Task: among 16 crystals that contain phosphorus, find one with a volume per atom of 19.22 Å³, within 0.70 Å³. The volume per atom is calculated one candidate at a time with rSCAN in GPAW.

Known in advance, the mean atomic mass of each candidate is listed below:

| candidate | structure | mean atomic mass (u) |
|---|---|---|
| BP | zinc blende | 21 |
| AlP | wurtzite | 29 |
| AlP | zinc blende | 29 |
| Al2Ga2AsP3 | Pm | 45 |
| Rh2P | antifluorite | 79 |
| BP | wurtzite | 21 |
| Mg2Cu2AsP | P-6m2 | 47 |
| AlBSbP | P3m1 | 48 |
| NaTi2PC | P4mm | 32 |
| InP | zinc blende | 73 |
| GaBPN | P3m1 | 31 |
| In3SbP2 | I-4m2 | 88 |
| Al2GaP3 | P3m1 | 36 |
| InP | rock salt | 73 |
| LaP | rock salt | 85 |
| AlGa3P4 | P-43m | 45 |

In earlier results on crystals that contain phosphorus, mean atomic masses and volumes per atom mostly rise together: a higher mean atomic mass, a larger volume per atom. That guides the choice. Starting with InP (zinc blende) gives 25.58 Å³. The last result is above the target, so the search moves to a lower mean atomic mass. Al2Ga2AsP3, with 45 u, gives 21.08 Å³. The last two points suggest, on a straight line, a mean atomic mass of about 33 u. With 32 u, NaTi2PC is the closest remaining choice, giving 19.06 Å³. The search ends with NaTi2PC, at 19.06 Å³, after three runs.